For AlAgMo2O8 (P2), the minimum direct gap depends on the biaxial strain in the (001) plane. This search finds the biaxial strain in the (001) plane that gives a minimum direct gap of 0.90 eV, within 0.01 eV. The calculations are done with PBE in VASP 6.6.1. Only the settings -4.5, -3, -1.5 and 0 % are available for runs.

The search starts at 0 %. The result is 1.09 eV.

With -1.5 %, the second run gives 0.99 eV. It is chosen because the first run, made at the end of the range, gave a value that is too high. Only one side of the range was left to search.

The last two results define a straight line. This line meets the target at about -2.8 %. The next run uses the nearest setting, -3 %, and gives 0.90 eV.

The result matches the target of 0.90 eV within the tolerance. No further runs are needed.